## Selecting from crystals that contain iridium by density of states near the Fermi level

Among 11 crystals that contain iridium, one with a density of states near the Fermi level of 0.59 states/eV per atom (tolerance 0.03 states/eV per atom) is sought. Each candidate is calculated separately, r2SCAN in GPAW.

The table lists the mean atomic mass, known beforehand, for each candidate.

| candidate | structure | mean atomic mass (u) |
|---|---|---|
| IrW | Pmma | 188 |
| HfFeIr6 | Fm-3m | 173 |
| IrMoGe2 | P2_1 | 108 |
| Ti3IrSi4 | Pm | 56 |
| Ni3IrSi2Ge2 | Pm | 71 |
| NbIr | P4/mmm | 143 |
| Al3Cu2Ir | Cmmm | 67 |
| IrRu | P4/mmm | 147 |
| AlIr3 | Cu3Au type | 151 |
| PtIrRuW | Pmm2 | 168 |
| PtIrSiGe | Pmn2_1 | 122 |

In earlier results for crystals that contain iridium, mean atomic mass and density of states near the Fermi level mostly rise together: a higher mean atomic mass goes with a higher density of states near the Fermi level. The next candidate is chosen on that basis. Run 1, Ti3IrSi4: 0.49 states/eV per atom. Too low, so a crystal with a higher mean atomic mass is next: Ni3IrSi2Ge2 (mean atomic mass 71 u). It gives 0.27 states/eV per atom. The result for Ni3IrSi2Ge2 moved away from the target, against the rule of thumb. Mean atomic mass is not all that counts. The search continues. To bring the value up, PtIrSiGe is chosen for its higher mean atomic mass (122 u). Result: 0.13 states/eV per atom. PtIrSiGe does not follow the trend in mean atomic mass and moves away from the target. Proceeding with the remaining candidates. To bring the value up, IrW is chosen for its higher mean atomic mass (188 u). Result: 0.60 states/eV per atom. This crystal is the one that was looked for, and the search ends.